**Crystals that contain niobium: a search on longitudinal speed of sound**

Which of 11 crystals that contain niobium gives a longitudinal speed of sound of 6.178 km/s? We accept results within 0.090 km/s. Calculations use PET-OMat-S in UPET 0.3.1, one candidate at a time. The mean atomic mass is already known for every candidate. It is listed below.

```
candidate            mean atomic mass (u)
TiNb4Ru5 (P4/mmm)                      92
TiTaNbMo3 (Cmm2)                      102
TaNbMo2P4 (Pmm2)                       74
TaNbP2 (Pc)                            84
HfTi2NbN4 (C2/m)                       53
HfNbAs4 (Cm)                           95
NbB2 (P6/mmm)                          38
TaNb2VO8 (Cmm2)                        45
K2NbBiO6 (P4/mmm)                      48
Ti3Nb3SiGe2 (P-62m)                    66
TiTaNb2O8 (Cm)                         45
```

In earlier results for crystals that contain niobium, candidates whose mean atomic mass is higher mostly have a longitudinal speed of sound that is lower. We rely on this when choosing.

1. The search begins with NbB2, which gives 8.871 km/s.
2. Since the value is too high, we look for a higher mean atomic mass. TiNb4Ru5 has 92 u. It gives 5.587 km/s.
3. A straight line through the last two results puts the target at a mean atomic mass of about 82 u. Of the remaining candidates, TaNbP2 comes nearest (84 u). It gives 6.322 km/s.

The mean atomic mass range left open by the search is 84 u to 92 u. This range follows from the results so far and the rule used to pick candidates. There are no untried candidates inside it. The search therefore ends here, after three runs. Of the crystals tried, TaNbP2 came closest with 6.322 km/s.